Which of the crystals of space group P3m1 that contain nitrogen has the wanted Young's modulus

The target is a Young's modulus of 407 GPa, within 10 GPa. The candidates are 13 crystals of space group P3m1 that contain nitrogen. They are calculated one after the other with PET-MAD-S 1.6 in UPET. The formation energy of every candidate has been calculated before. These values appear in the table.

| candidate | formation energy (eV/atom) |
|---|---|
| Zr2VCN2 | -1.4458 |
| Nb2VCN2 | -1.0275 |
| VWCN | -0.4417 |
| In2PN | -0.0706 |
| ZrNbCN | -1.2374 |
| InB3N4 | -0.3844 |
| HfNbCN | -1.2535 |
| Sc2AlGa3N6 | -1.0651 |
| Al3Ga3As2N4 | -0.6249 |
| AlGa2AsN2 | -0.5479 |
| ZrHfTiN3 | -1.9425 |
| Zr2Ti2NbWN6 | -1.4572 |
| AlGa5As2N4 | -0.3364 |

Earlier work on crystals of space group P3m1 that contain nitrogen links formation energy to Young's modulus. A higher formation energy mostly comes with a lower Young's modulus. The choice of candidates follows this.

We start with HfNbCN, which gives 422 GPa. Too high. Next comes ZrNbCN, whose formation energy is higher at -1.2374 eV/atom. Its result is 405 GPa. This crystal is the one we were looking for. The search ends after two runs.